This section searches 16 crystals that contain titanium for a density of states near the Fermi level of 0.519 states/eV per atom, with a tolerance of 0.040 states/eV per atom. We compute the density of states near the Fermi level of one candidate after another with PBEsol in CP2K. The following table gives, for every candidate, the mean nearest-neighbour distance known from earlier calculations.

```
candidate   structure  mean nearest-neighbour distance (Å)
TiCd             R-3m                               2.9112
Ti2Cu3Ag         P3m1                               2.6402
TiBi        rock salt                               2.8703
Ti2AlGa          Pmmm                               2.7659
TiC            P6_3mc                               2.0260
Ti3Co4Pt         R-3m                               2.4001
Ti2Mo2CN3         R3m                               2.1081
TiMo3           Fm-3m                               2.7125
TiMo2          I4/mmm                               2.6876
Ti2Zn          I4/mmm                               2.7820
Ti3N2            R-3m                               2.0731
ScHfTi2Si4         Pm                               2.5194
BaTiCuO4         I4mm                               2.0454
TiN         rock salt                               2.1070
CaTi2S4          C2/m                               2.4784
TiRuBi2O6        C2/m                               2.0680
```

For crystals that contain titanium, previous results indicate that mean nearest-neighbour distance and density of states near the Fermi level mostly rise together, so that a larger mean nearest-neighbour distance points to a higher density of states near the Fermi level. This serves as a guide in the search. For TiC, our first candidate, the calculation yields 0.124 states/eV per atom. We are below the target and move to CaTi2S4, whose mean nearest-neighbour distance of 2.4784 Å is larger. This gives 0.577 states/eV per atom. The last two results, joined by a straight line, point to a mean nearest-neighbour distance of about 2.4205 Å. Of the candidates left, Ti3Co4Pt (2.4001 Å) comes closest, and its calculation returns 0.742 states/eV per atom. The result for Ti3Co4Pt moves away from the target, against the rule of thumb, so the mean nearest-neighbour distance is not all that counts. We continue the search. Since the result exceeds the target, the next candidate has a smaller mean nearest-neighbour distance. We take Ti2Mo2CN3 (2.1081 Å) and find 0.502 states/eV per atom. Here the result agrees with the target of 0.519 states/eV per atom, which identifies this crystal as the one sought.